## Search among crystals of space group R3m that contain selenium for a chosen band gap

Question: which of 14 crystals of space group R3m that contain selenium has a band gap of 0.79 eV, within 0.06 eV? Method: LDA in CP2K, one candidate per run.

The formation energies of the candidates come from earlier calculations. They are as follows.

```
candidate,formation energy (eV/atom)
SnPbSeC,0.618
Cu3AsSeS3,-0.286
MoSe2,-0.680
Cd4HgSe2S3,-0.534
Mg3Cd5Te6Se2,-0.579
GaTlTeSe,-0.246
Cs2CdSeSO6,-1.579
Sc3InSe3S3,-1.570
YInTeSe,-1.162
TiSn3Se4S4,-0.579
Mg3Cd2Se2S3,-1.032
MgPbSe2,-0.731
InBiTeSe2,-0.327
GaBiTeSe2,-0.272
```

Among crystals of space group R3m that contain selenium, those with a higher formation energy mostly have a smaller band gap. The search uses this as a guide. First candidate: SnPbSeC, with a band gap of 0.34 eV. The value falls short. Moving to a lower formation energy, the next candidate is GaTlTeSe (-0.246 eV/atom). It gives 0.00 eV. The result for GaTlTeSe moved away from the target, against the rule of thumb. The formation energy is not all that counts. MgPbSe2 follows, as its formation energy of -0.731 eV/atom is lower and the last result was too low. The result is 1.19 eV. The result is above the target. The next candidate should have a higher formation energy. Cd4HgSe2S3, at -0.534 eV/atom, gives 0.00 eV. By a straight line through the last two results, the target lies at a formation energy of about -0.665 eV/atom. Among those not yet calculated, MoSe2 is closest, with -0.680 eV/atom. Its result is 0.76 eV. MoSe2 gives 0.76 eV, which matches 0.79 eV within the tolerance. The search used five runs.